## Which of the crystals of space group C2/c that contain oxygen has the wanted density

The question was which of these 12 crystals of space group C2/c that contain oxygen has a density of 4.092 g/cm³, give or take 0.200 g/cm³. I ran the candidates one by one with PBE in VASP. Here are the candidates with their known mean atomic masses:

```
candidate  mean atomic mass (u)
CO2                        14.7
V2O5                       26.0
Sc2Ge2O7                   31.6
YMn2O4                     37.5
HfSi2O6                    36.7
Ta2O5                      63.1
NaBiO2                     66.0
Nb2O5                      38.0
NbAg3O4                    60.1
MgZnGe2O6                  33.1
KBiO2                      70.0
K2CO3                      23.0
```

I chose by mean atomic mass. In earlier results for crystals of space group C2/c that contain oxygen, crystals with a higher mean atomic mass mostly have a higher density.

1. The first run was for Ta2O5. It gave a density of 8.444 g/cm³.
2. That is too high, so I picked a crystal with a lower mean atomic mass: CO2, at 14.7 u. It gave 3.055 g/cm³.
3. Drawing a straight line through the last two points gives a mean atomic mass of roughly 24.0 u. K2CO3, at 23.0 u, is the nearest one left. It gave 2.312 g/cm³.
4. With K2CO3 the result moved the wrong way. So mean atomic mass isn't the only factor. I continued from there. As the result is too low, a candidate with a higher mean atomic mass is taken next. For Nb2O5 (38.0 u), the calculation gives 5.067 g/cm³.
5. A straight line through the two latest results hits the target at a mean atomic mass of about 32.7 u. The best match left is MgZnGe2O6, at 33.1 u, and it gave 4.719 g/cm³.
6. A straight line through the last two results puts the target at a mean atomic mass of about 24.3 u. Of those left, V2O5 comes nearest, at 26.0 u. It gave 4.065 g/cm³.

This one fits, so I stopped here.